The aim of this search is the biaxial strain in the (0001) plane that brings the density of GaInAsP (P3m1) to 4.66 g/cm³ within 0.01 g/cm³. All runs use SevenNet-l3i5 in SevenNet 0.13.0. For this question I am limited to the settings 0, +1, +2 and +3 %, and I cannot place runs between them.

At 0 % I get 4.79 g/cm³.
The value so far was too high. Since stretching a crystal usually lowers its density, I moved to +2 %, on the side this points to, and obtained 4.66 g/cm³.
This is within the tolerance, so I stopped the search after two runs.